This section follows a search through 10 crystals of space group R-3m for a mean nearest-neighbour distance of 2.30 Å, with a tolerance of 0.03 Å, where each candidate was calculated in turn with PW91 in SIESTA 5.4.2.

The mean atomic mass, already known for each candidate, is listed in the following table.

| candidate | mean atomic mass (u) |
|---|---|
| TiNbN2 | 42.20 |
| Cu3Pd3Sn2 | 93.41 |
| ZrNbN2 | 53.04 |
| Mg2Ga3InO8 | 35.76 |
| MgSnO2 | 43.75 |
| Cd2SeS | 83.96 |
| FeNi | 57.27 |
| HfNbN2 | 74.85 |
| Ni4CuAuSn2 | 91.59 |
| NbRu | 96.99 |

Among crystals of space group R-3m, a higher mean atomic mass has mostly gone along with a larger mean nearest-neighbour distance in earlier results, which served as a guide in this search. The search begins with Mg2Ga3InO8, which gives a mean nearest-neighbour distance of 2.04 Å. Since the result lies below the target, the next candidate has a higher mean atomic mass. It is FeNi, at 57.27 u, and it gives 2.52 Å. From a straight line through the last two results, the target should lie at a mean atomic mass of about 47.41 u. Among the remaining crystals, MgSnO2, at 43.75 u, is closest and gives 2.29 Å. That matches 2.30 Å within the tolerance, so this crystal is the one being looked for.